**How the strain along [11-20] under uniaxial stress can be chosen to give ZnTe (wurtzite) a required transverse strain**

The task is to find the strain along [11-20] under uniaxial stress at which ZnTe (wurtzite) has a transverse strain of 0.7 %, allowing a deviation of 0.1 %. To do so, we perform calculations with Stillinger-Weber in LAMMPS 22 Jul 2025. The available settings are limited to -2, -1, +1 and +2 %, and the answer must be sought among these.

At +1 %, the calculated value is −0.3 %. The current value is too low. From physics we expect the following: a crystal that is stretched in one direction usually shrinks across it. Following this, we continue with −2 % and obtain 0.7 %. The result meets the target of 0.7 % within the tolerance, and no further runs are needed.